### Locating the target electron affinity in a screen of films with (001) faces

This report tracks a search among 14 films with (001) faces for an electron affinity of 2.322 eV within 0.100 eV, using PBE in GPAW, one candidate per run.

For each candidate, the mean nearest-neighbour distance from earlier calculations is listed below.

```
candidate      crystal structure                    film  mean nearest-neighbour distance (Å)
PtSnSe(001)                P2_13                   9.5 Å                               2.5230
CaSe(001)              rock salt                  14.9 Å                               2.9499
NaMgAs(001)               P4/nmm                  14.4 Å                               2.8486
NiWO4(001)                  P2/c                   5.0 Å                               1.8084
ZrTiO4(001)             P2_12_12                  11.4 Å                               1.9472
HfO2(001)               I4_1/amd                   5.3 Å                               2.0716
Na3PSe4(001)             P-42_1c                  11.2 Å                               2.5212
BaI2(001)                   Pnma                  21.7 Å                               3.5076
Ti3Se2O4(001)                  –  7 Å, Se at the surface                               2.0471
TiCu4S4(001)               I-42m                  16.0 Å                               2.3086
NaVO3(001)                  C2/c                  11.2 Å                               1.8217
PtBiTe(001)                P2_13                   6.8 Å                               2.7094
AlInO3(001)                 C2/m                   5.9 Å                               1.8452
NbNO(001)                 P2_1/c                   7.7 Å                               1.9065
```

Among films with (001) faces, a larger mean nearest-neighbour distance has mostly gone with a smaller electron affinity in earlier results, and the choice follows this.

1. Starting with NiWO4(001), we obtain an electron affinity of 6.239 eV.
2. The result is above the target, so the next candidate has a larger mean nearest-neighbour distance. CaSe(001), at 2.9499 Å, gives 2.589 eV.
3. Above target. The next candidate, BaI2(001), has a larger mean nearest-neighbour distance of 3.5076 Å and gives 2.295 eV.

This crystal is therefore the one looked for. Search complete after three runs.